Target: an effective hole mass of 0.4 mₑ, within 0.1 mₑ, from a pool of 10 crystals of space group P3m1. Each run covers one candidate, using LDA in GPAW 26.7.0. Structural relaxation was done separately, with r2SCAN.

For each candidate, the band gap from earlier calculations is as follows.

| candidate | band gap (eV) |
|---|---|
| YAlP2 | 1.23 |
| ZnPbSeS | 0.52 |
| YAlN2 | 1.76 |
| ZrSi5C6 | 0.88 |
| YAlAs2 | 0.74 |
| HfTi2SiC4 | 0.67 |
| AlBP2 | 0.46 |
| Si4SnC5 | 0.74 |
| AlIn3AsP3 | 0.41 |
| Si4GeC5 | 1.64 |

Earlier results for crystals of space group P3m1 show that those with a larger band gap mostly have a larger effective hole mass. This guides the choice of candidates.

First up is YAlAs2: 1.2 mₑ. With the result too high, we turn to AlIn3AsP3, which has a smaller band gap (0.41 eV). Result: 0.1 mₑ. A linear estimate based on the last two results gives a band gap of about 0.50 eV. Of the remaining crystals, ZnPbSeS is closest at 0.52 eV, and its result is 0.6 mₑ. The linear estimate from the last two results is a band gap of about 0.48 eV. AlBP2, with 0.46 eV, is nearest among those left and gives 0.4 mₑ. That matches the target of 0.4 mₑ, and the search among crystals stops here.